## The search for a given minimum direct gap among crystals that contain oxygen

Which of 10 crystals that contain oxygen has a minimum direct gap of 3.72 eV, within a tolerance of 0.10 eV? To answer this, the minimum direct gap of individual candidates is calculated in turn with PBE in GPAW. Values of the formation energy, obtained in earlier calculations, are available for all candidates and are given below.

| candidate | structure | formation energy (eV/atom) |
|---|---|---|
| Ba3HfTi2O9 | Amm2 | −3.134 |
| TiSiN2O | Cc | −1.635 |
| BaSrTiSnO6 | Pmmm | −2.623 |
| CaZrO3 | I4/mcm | −3.249 |
| Ge3SnO8 | Immm | −1.575 |
| SrHfAl2O6 | R32 | −2.933 |
| PbGeO3 | R32 | −1.157 |
| Ba2TiPbO6 | Fm-3m | −2.363 |
| ZrSnPb2O6 | R3m | −1.945 |
| CsCa4AsO3 | P-6m2 | −1.883 |

The choice of candidates draws on earlier results for crystals that contain oxygen, which indicate that a higher formation energy mostly goes together with a smaller minimum direct gap.

The first candidate is PbGeO3, with a minimum direct gap of 0.97 eV. Since the result falls short of the target, the next candidate is chosen with a lower formation energy. This is Ba3HfTi2O9, with a formation energy of −3.134 eV/atom, and its calculation yields 2.54 eV. To raise the result, a candidate with a lower formation energy is selected, namely CaZrO3 (−3.249 eV/atom). It yields 3.74 eV. With this result, the crystal sought has been found, the target of 3.72 eV having been met after three runs.